The aim is to find the biaxial strain in the (001) plane that brings the density of HfCdCu2O4 (C2/m) to 6.70 g/cm³ within 0.01 g/cm³, using PBE calculations performed in VASP 6.6.1. The available runs are restricted to the settings 0, +1, +2 and +3 %.

The search starts at 0 %, where the result is 6.84 g/cm³.
The last value was too high. Because stretching a crystal usually lowers its density, the search continued at +1 %, where the value is 6.79 g/cm³.
From the last two runs, a linear estimate puts the target at approximately +2.8 %. The next run is therefore at +3 %, the nearest setting available, and gives 6.70 g/cm³.
With this result the target of 6.70 g/cm³ is met within the tolerance, and the search ends.